The task is to pick, from 14 crystals that contain titanium, one with a band gap of 3.4 eV, allowing 0.1 eV either way. The band gap of each candidate is calculated with LDA in CP2K, one at a time. Keep in mind that a different method, PBE, was used to relax the crystal structures before these calculations were done. For each candidate we already know the mean atomic mass, as the following table shows.

```json
[
  {"candidate": "YTiO3", "structure": "P3m1", "mean atomic mass (u)": 37},
  {"candidate": "ZrTi3O8", "structure": "P-4m2", "mean atomic mass (u)": 30},
  {"candidate": "MgTiO3", "structure": "R-3", "mean atomic mass (u)": 24},
  {"candidate": "ZrTiZn2O6", "structure": "R3", "mean atomic mass (u)": 37},
  {"candidate": "KLaTi2O6", "structure": "Amm2", "mean atomic mass (u)": 37},
  {"candidate": "Mg2TiGeO6", "structure": "R3", "mean atomic mass (u)": 27},
  {"candidate": "Ti2GaCuS6", "structure": "P4/mmm", "mean atomic mass (u)": 42},
  {"candidate": "Ti2Zn", "structure": "I4/mmm", "mean atomic mass (u)": 54},
  {"candidate": "TiO2", "structure": "Pbcn", "mean atomic mass (u)": 27},
  {"candidate": "ZrTiSi2", "structure": "Pmn2_1", "mean atomic mass (u)": 49},
  {"candidate": "TiSiGe", "structure": "F222", "mean atomic mass (u)": 50},
  {"candidate": "TiMnO3", "structure": "R-3", "mean atomic mass (u)": 30},
  {"candidate": "Ti2Al2Cu3Ag", "structure": "Pm", "mean atomic mass (u)": 56},
  {"candidate": "TiGeO4", "structure": "Cmmm", "mean atomic mass (u)": 31}
]
```

Among crystals that contain titanium, earlier results show that the band gap is mostly smaller when the mean atomic mass is higher. This guided which candidate we tried.

First we calculate ZrTiSi2, which gives 0.0 eV. That lies below the target, so we move to MgTiO3, which has a lower mean atomic mass of 24 u. The calculation gives 3.5 eV. This crystal fulfils the target of 3.4 eV. It is the one we were looking for, found after two runs.